Tuning the volume per atom of KHf2BiO6 (Pmm2): a search over pressure

To find the pressure giving KHf2BiO6 (Pmm2) a volume per atom of 13.85 Å³ (tolerance 0.04 Å³), a series of PBEsol calculations was carried out in GPAW. Calculations are available only at 0, 2.5, 5, 7.5 and 10 GPa.

The search begins at 5 GPa, which gives 13.64 Å³. At this stage the result is too low. It is known that pressure lowers the volume per atom, so the search moved to 2.5 GPa, which gave 13.85 Å³. That is close enough to the target of 13.85 Å³, and the search stops after two runs.